Finding a crystal with a target elastic constant C11 among crystals with the Heusler structure

Which of 9 crystals with the Heusler structure reaches an elastic constant C11 of 94.6 GPa within 10.0 GPa? I address this with r2SCAN calculations in VASP, one candidate after another.

I start from the mean nearest-neighbour distance values of the candidates, known from earlier calculations and collected in the following table.

```
candidate  mean nearest-neighbour distance (Å)
MnAu2Sn                                 2.8948
NbAlFe2                                 2.5431
AlFe2W                                  2.5205
VAlFe2                                  2.4499
FeCo2Pb                                 2.6324
TaAlFe2                                 2.5402
CdAg2Au                                 2.8624
MnNi2Si                                 2.4530
MnNi2Sb                                 2.6114
```

Earlier results for crystals with the Heusler structure show that those with a larger mean nearest-neighbour distance mostly have a lower elastic constant C11. I use this trend to guide the choice of the next candidate.

For the first candidate, AlFe2W, the calculation gives 250.3 GPa. The result exceeds the target. I therefore choose MnNi2Sb, whose mean nearest-neighbour distance is larger at 2.6114 Å, and obtain 155.5 GPa. The last two results, joined by a straight line, place the target at a mean nearest-neighbour distance of roughly 2.6698 Å. I take FeCo2Pb, whose mean nearest-neighbour distance of 2.6324 Å is closest, and obtain 214.9 GPa. With FeCo2Pb, the value moved away from the target. Evidently the mean nearest-neighbour distance is not the only factor at play. Since the value is too high, the next candidate should have a larger mean nearest-neighbour distance. I take CdAg2Au (2.8624 Å), which yields 98.9 GPa. I therefore take this crystal as the one I was looking for, since its result meets the target within the tolerance. In total I made four runs.